The goal is the pressure at which SnSb2Te4 (R-3m) has a volume per atom of 32.6 Å³, to within 0.2 Å³. Each run uses rev-vdW-DF2 in VASP. Only 0, 1.5, 3, 4.5 and 6 GPa are open to calculation.

At 1.5 GPa, the result is 31.5 Å³. The value so far is too low. Since pressure lowers the volume per atom, the next setting is 0 GPa. It gives 32.6 Å³. That is within the tolerance, so no further run is needed. Total: two runs.